We look for the biaxial strain in the (100) plane that brings the mean nearest-neighbour distance of VInP2Cl2 (Amm2) to 2.384 Å (tolerance 0.001 Å), calculating with PBE+D3(BJ) in VASP 6.6.1. Settings available for runs: 0, +1, +2 and +3 %. Intermediate values are not covered.

A first run at 0 % yields 2.406 Å.

+2 % is tried next and gives 2.384 Å. It was the only direction left, because the first run used an extreme setting and its value was too high. This is within the tolerance, so the search ends.